**Locating a target mean nearest-neighbour distance among crystals of the CsCl type**

For a set of 11 crystals of the CsCl type, a candidate with a mean nearest-neighbour distance of 2.5664 Å, within 0.0300 Å, was sought. The calculations were performed with VASP 6.6.1 and r2SCAN+rVV10, one candidate at a time.

The candidates are listed below together with their known mean atomic mass.

| candidate | mean atomic mass (u) |
|---|---|
| SnPb | 162.95 |
| NbRu | 96.99 |
| CuPd | 84.98 |
| ScPt | 120.02 |
| CoNi | 58.81 |
| TiAu | 122.42 |
| CdAu | 154.69 |
| LaAu | 167.94 |
| AlCo | 42.96 |
| NbPt | 143.99 |
| AgW | 145.86 |

For crystals of the CsCl type, earlier results indicate that the mean nearest-neighbour distance is mostly larger when the mean atomic mass is higher. This relation was applied in selecting the candidates.

Initially, ScPt was calculated, and its mean nearest-neighbour distance was found to be 2.8391 Å. Since the value exceeded the target, CuPd, with a lower mean atomic mass of 84.98 u, was calculated next, yielding 2.5743 Å. Since this result lies within the tolerance, the search was concluded with this crystal.